The task is to identify which of 11 crystals that contain gallium has an estimated Vickers hardness of 6.89 GPa within 0.40 GPa. Candidates are calculated one after another with r2SCAN, using the unnamed plane-wave code. The mean nearest-neighbour distance of each candidate, known from earlier calculations, is listed in the following table.

| candidate | structure | mean nearest-neighbour distance (Å) |
|---|---|---|
| Al5Ga3Sb4As4 | Cm | 2.5251 |
| AlGaInP3 | P6_3mc | 2.3962 |
| Ga6P5N | P31m | 2.1892 |
| AlGa2In3N6 | P31m | 1.9675 |
| AlGaInN3 | P6_3mc | 1.9428 |
| GaInSbP | R3m | 2.5329 |
| AlGa2P3 | I-4m2 | 2.3642 |
| AlGaInN3 | Cm | 1.9405 |
| AlGaInP3 | Cm | 2.3916 |
| Ga6PN5 | P31m | 1.9839 |
| Al4GaInN6 | Cm | 1.9074 |

Earlier results for crystals that contain gallium show that those with a larger mean nearest-neighbour distance mostly have a lower estimated Vickers hardness. This was used to guide the choice of candidates.

A first calculation is performed for AlGa2In3N6 and yields an estimated Vickers hardness of 11.60 GPa. This result is too high, so a crystal with a larger mean nearest-neighbour distance is taken next: Ga6P5N, with a mean nearest-neighbour distance of 2.1892 Å. It gives 9.43 GPa. Based on a straight line through the last two values, the target lies at a mean nearest-neighbour distance of approximately 2.4487 Å. The closest candidate not yet calculated is AlGaInP3 (P6_3mc), at 2.3962 Å, and its result is 6.77 GPa. This is within the tolerance of the target, 6.89 GPa, and this crystal is therefore identified as the one sought. The search ended after three runs.